### Finding the strain along [110] under uniaxial stress at which Sr2AlSbO6 (Fm-3m) reaches a target minimum direct gap

Question: at which strain along [110] under uniaxial stress does the minimum direct gap of Sr2AlSbO6 (Fm-3m) reach 3.459 eV, within 0.009 eV? Calculations with HSE06@PBE in GPAW 26.7.0 answer it. The geometries are those relaxed beforehand with PBE. Runs are possible only at 0, +0.75, +1.5 and +2.25 %.

The first run, at 0 %, gives 3.644 eV. The first run uses the setting at one end of the range and gives a value that is too high. Only settings on one side remain, so +0.75 % comes next. It gives 3.581 eV. A straight line through the last two results puts the target at roughly +2.20 %. At +2.25 %, the nearest setting available, the value is 3.456 eV. The target of 3.459 eV is reached at +2.25 %, where the value is 3.456 eV.